Target: a minimum direct gap of 0.409 eV, within 0.100 eV. The candidates are 13 crystals of four elements. We run r2SCAN calculations in VASP, one crystal after another. The table below shows the volume per atom for each candidate. These values come from earlier calculations.

| candidate | structure | volume per atom (Å³) |
|---|---|---|
| ScTaPb2O6 | Amm2 | 13.883 |
| Sr6BiPN2 | Fm-3m | 27.285 |
| Mg6TeSe3S2 | P3m1 | 26.053 |
| Hf2InAgO6 | I-42m | 12.560 |
| KYTi2O6 | Amm2 | 11.752 |
| ZrHf2SiO8 | Cmmm | 11.257 |
| Mg2Sc3GaO8 | R-3m | 11.603 |
| AlIn2Sb2As | Imm2 | 30.698 |
| La2YAlO6 | R-3 | 13.040 |
| KAs4BrO6 | P6/mmm | 18.072 |
| Zn3TeSeS | Imm2 | 23.442 |
| ScAl2InN4 | I-4m2 | 10.295 |
| ScInAg2S4 | P222_1 | 24.377 |

The choice is guided by earlier results for crystals of four elements. They show that a larger volume per atom mostly comes with a smaller minimum direct gap.

1. We start with La2YAlO6. The result is 4.845 eV.
2. The result is above the target. The next candidate should have a larger volume per atom. We take AlIn2Sb2As, whose volume per atom is 30.698 Å³, and get 0.418 eV.

The result is close enough to the target. So this crystal is the one we wanted.